# Selecting a crystal with a set elastic constant C12 from crystals that contain antimony

Task: find which of 13 crystals that contain antimony has an elastic constant C12 of 18 GPa, within 3 GPa. The elastic constant C12 is calculated for one candidate at a time with PBE in the unnamed plane-wave code.

The table lists the volume per atom for each candidate, taken from earlier calculations.

```json
[
  {"candidate": "ScPb2SbO6", "structure": "P4/mmm", "volume per atom (Å³)": 13.8},
  {"candidate": "AlGa2In2Sb5", "structure": "R3m", "volume per atom (Å³)": 32.6},
  {"candidate": "In2SbAs", "structure": "R3m", "volume per atom (Å³)": 33.0},
  {"candidate": "Al2SbP", "structure": "P3m1", "volume per atom (Å³)": 25.2},
  {"candidate": "SnSb", "structure": "rock salt", "volume per atom (Å³)": 29.6},
  {"candidate": "K4ZnSbAs", "structure": "R3m", "volume per atom (Å³)": 40.7},
  {"candidate": "InBSbP", "structure": "R3m", "volume per atom (Å³)": 22.3},
  {"candidate": "Ca4BiSbO", "structure": "I4mm", "volume per atom (Å³)": 26.5},
  {"candidate": "TaRuSb", "structure": "half-Heusler", "volume per atom (Å³)": 19.7},
  {"candidate": "In3Sb2As", "structure": "I-4m2", "volume per atom (Å³)": 34.1},
  {"candidate": "NaLi3Nb2Sb2O12", "structure": "R3", "volume per atom (Å³)": 11.1},
  {"candidate": "La2SbBrF2", "structure": "P4mm", "volume per atom (Å³)": 23.3},
  {"candidate": "Li2NbSbO6", "structure": "R-3", "volume per atom (Å³)": 10.8}
]
```

Earlier results for crystals that contain antimony indicate that those with a larger volume per atom mostly have a lower elastic constant C12, and the search uses this.

1. Run 1: NaLi3Nb2Sb2O12, giving 49 GPa.
2. Next, with a larger volume per atom: TaRuSb (19.7 Å³), giving 131 GPa.
3. The step to TaRuSb led away from the target, which shows that volume per atom is only a rough guide. The search proceeds. To lower the result, In3Sb2As is tried, with a larger volume per atom of 34.1 Å³. It gives 18 GPa.

This is the crystal being looked for. The search ends after three runs.